Among 15 crystals of space group R3, I wanted to find one with a formation energy of -0.8330 eV/atom, allowing 0.1000 eV/atom. Rather than calculating all of them, I computed the formation energy with r2SCAN+D3(BJ) in the unnamed plane-wave code for one candidate after another.

The candidates and their known mean atomic masses are as follows.

| candidate | mean atomic mass (u) |
|---|---|
| Zn2SiGeSe6 | 70.5 |
| Al3GaIn4O12 | 40.1 |
| Ga2SnI6 | 113.3 |
| Al3GaIn4S12 | 49.7 |
| Mg2TiSnO6 | 31.1 |
| Cd2AsPSe6 | 80.5 |
| In7As6P | 91.7 |
| Zn6Se5S | 68.3 |
| Mg6Se5S | 47.7 |
| YIn3O6 | 52.9 |
| Na2Li2TaNb3O12 | 35.6 |
| TiZn2SnO6 | 39.3 |
| YV3O6 | 33.8 |
| Na2Li2Ta3NbO12 | 44.4 |
| Hg6Se5S | 135.9 |

For crystals of space group R3, previous results indicate that the formation energy is mostly higher when the mean atomic mass is higher. This tells me which candidate to take next. The search starts with Al3GaIn4O12. Its formation energy is -2.4139 eV/atom. As the value is too low, I went on to In7As6P, whose mean atomic mass of 91.7 u is higher. The calculation gives -0.3688 eV/atom. On a linear estimate, the target corresponds to a mean atomic mass of about 80.0 u. Among the candidates not yet tried, Cd2AsPSe6 is closest with 80.5 u. Its result is -0.3574 eV/atom. With Cd2AsPSe6 the value went the wrong way, against the expected tendency. Clearly the mean atomic mass does not settle the matter alone, and the search goes on. As the value is too high, I went on to Zn6Se5S, whose mean atomic mass of 68.3 u is lower. The calculation gives -0.8536 eV/atom. That matches the target of -0.8330 eV/atom, and the search among the crystals is complete.